### A worked example: setting the lattice parameter c of BaS2 (C2/c) through the share of S replaced by Se

This section shows how the share of S replaced by Se needed for a lattice parameter c of 9.40 Å in BaS2 (C2/c) can be found by calculation. We accept a deviation of 0.01 Å and use PBE in VASP. In the present case, a calculation can be run at 0, 25, 50, 75 and 100 % only.

The first run, at 0 %, gives 9.08 Å. With the first run at an end of the range and its result too low, the remaining candidates lie on one side. 50 % is run next and gives 9.28 Å.

If we draw a straight line through the last two runs, it meets the target at roughly 80 %. We therefore take the nearest available setting, 75 %, and obtain 9.36 Å. The direction was correct, but the target has not yet been reached. Continuing to 100 %, we obtain 9.43 Å. The results for 75 % and 100 % bracket the target of 9.40 Å, and there is no setting between them. Neither result lies within the tolerance. The best we can report is 100 %, which gives 9.43 Å, together with a linear estimate of about 89 % for the setting that would meet the target.

All of the calculations described above are gathered below, listed in the order in which they were made.

```
share replaced (%)  c (Å)
0                    9.08
50                   9.28
75                   9.36
100                  9.43
```